A search among crystals of space group Pn-3m for a given formation energy

The goal was to identify which of 13 crystals of space group Pn-3m has a formation energy of −0.438 eV/atom to within 0.050 eV/atom. For this purpose, the formation energy was calculated with PET-OMAD-S in UPET 0.3.1, one candidate after another.

As a guide to the search, the table below lists the mean atomic mass of each candidate, which is already known.

| candidate | mean atomic mass (u) |
|---|---|
| Zn3Sb2 | 87.9 |
| NaLi3Te2 | 49.8 |
| Ga3CdPt2 | 118.6 |
| Mg3As2 | 44.6 |
| Hg3Sb2 | 169.1 |
| Cu2S | 53.1 |
| GaCd3Pt2 | 132.9 |
| Cd3Bi2 | 151.0 |
| GeC2N4 | 21.8 |
| Li2S | 15.3 |
| Zn3As2 | 69.2 |
| Cd3Sb2 | 116.2 |
| Hg3As2 | 150.3 |

Earlier results for crystals of space group Pn-3m show that those with a higher mean atomic mass mostly also have a higher formation energy, and this trend guided the choice among the candidates.

We began with Cu2S, for which the calculation yields −0.021 eV/atom. As the value lies above the target, the search continued with Li2S, which has a lower mean atomic mass of 15.3 u and gives −0.988 eV/atom. Going by a linear estimate through the last two results, the target lies at a mean atomic mass near 36.8 u. Among the remaining crystals, Mg3As2 is closest with 44.6 u, and it gives −0.442 eV/atom. Its value matches the target of −0.438 eV/atom within the tolerance, so this is the crystal that was sought.